**The biaxial strain in the (010) plane at which WMo (Cmmm) attains a specified in-plane stress**

The in-plane stress of WMo (Cmmm) is to be brought to 3.059 GPa, within 0.700 GPa, by adjusting the biaxial strain in the (010) plane. All runs use PBE in CP2K. The admissible settings are limited to -1.5, -0.75, +0.75 and +1.5 %.

The first run, at −1.5 %, gives −7.790 GPa. At this stage the result is too low. It is known that more stretching needs more tensile stress. The search therefore moves to −0.75 %, where the value is −3.705 GPa. A straight line through the last two runs reaches the target at about +0.49 %. The nearest available setting, +0.75 %, gives 3.455 GPa. With this result inside the tolerance, the search stops.

All runs are summarised in the following table in chronological order.

<table>
<tr><th>strain (%)</th><th>in-plane stress (GPa)</th></tr>
<tr><td>−1.5</td><td>−7.790</td></tr>
<tr><td>−0.75</td><td>−3.705</td></tr>
<tr><td>0.75</td><td>3.455</td></tr>
</table>